Among 11 crystals of four elements, we seek one with a Young's modulus of 57.5 GPa to within 9.0 GPa, calculating the Young's modulus with r2SCAN+D3(BJ)-ATM in the unnamed code for one candidate at a time.

The mean nearest-neighbour distance of each candidate, known from earlier calculations, is listed below.

| candidate | mean nearest-neighbour distance (Å) |
|---|---|
| GaIn3BiAs3 (Amm2) | 2.6228 |
| KBa4Sb3O (I4/mcm) | 2.8584 |
| InBPN (P3m1) | 1.8162 |
| GaBPN (P3m1) | 1.7745 |
| Ba2ZrHfO6 (P4/mmm) | 2.2606 |
| In4SbAsP2 (Pmm2) | 2.6092 |
| SrCaHf2O6 (Cmmm) | 2.1614 |
| LaLuSc2O6 (R3) | 2.1059 |
| NbReMoS6 (Cm) | 2.3993 |
| MgZn3Cd2O6 (P31m) | 1.9873 |
| MgZnAl4O8 (F-43m) | 1.9143 |

Previous results for crystals of four elements reveal an inverse correlation: those with a larger mean nearest-neighbour distance mostly exhibit a lower Young's modulus. This informs the order of evaluation. We begin with InBPN, for which the Young's modulus is 201.9 GPa. As this exceeds the target, a crystal with a larger mean nearest-neighbour distance is chosen next: NbReMoS6, with 2.3993 Å, which gives 88.4 GPa. From a linear estimate through the last two points, the target should lie at a mean nearest-neighbour distance of approximately 2.5580 Å. We therefore calculate In4SbAsP2 (2.6092 Å), the nearest remaining candidate, obtaining 75.7 GPa. The result is above the target, so GaIn3BiAs3, with a larger mean nearest-neighbour distance of 2.6228 Å, is calculated next and gives 62.2 GPa. The result agrees with 57.5 GPa within the tolerance, so this crystal is the one sought.